### Finding the biaxial strain in its plane at which HfTeS (single layer) reaches a target mean nearest-neighbour distance

The question addressed here is which biaxial strain in its plane brings the mean nearest-neighbour distance of HfTeS (single layer) to 2.667 Å, to within 0.001 Å, and it is answered by a series of PET-MAD-S 1.6 calculations with UPET. Only the settings 0, +0.5, +1 and +2 % are admissible in the runs, which means that the search proceeds over these values alone.

We begin at 0 %, where the calculation yields 2.663 Å. As the current result is too low and stretching a crystal usually moves its atoms apart, the search continues on the side this indicates, with +0.5 %. That run gives 2.666 Å. With 2.666 Å at +0.5 %, the target of 2.667 Å is met, and the search ends after two runs.